For Mg2Si (antifluorite), the strain along [110] under uniaxial stress is sought at which the volume per atom equals 21.379 Å³ to within 0.004 Å³. The volume per atom is calculated with CHGNet 0.3.0 using the chgnet package. The accessible settings are limited to -2.25, -1.5, -0.75 and 0 %, and the answer is therefore confined to these values.

At 0 %, the result was 21.462 Å³. Given that stretching a crystal usually gives it more volume, a value that is too high indicates on which side the next setting should lie. Accordingly, −0.75 % was chosen and gave 21.441 Å³.

The last step went in the right direction but not far enough. The next run, at −1.5 %, gave 21.410 Å³. The last two results, joined by a straight line, indicate roughly −2.25 %. At −2.25 %, the closest setting, the result was 21.380 Å³. The result agrees with the target of 21.379 Å³ within the tolerance, so no further runs are needed. The search took four runs.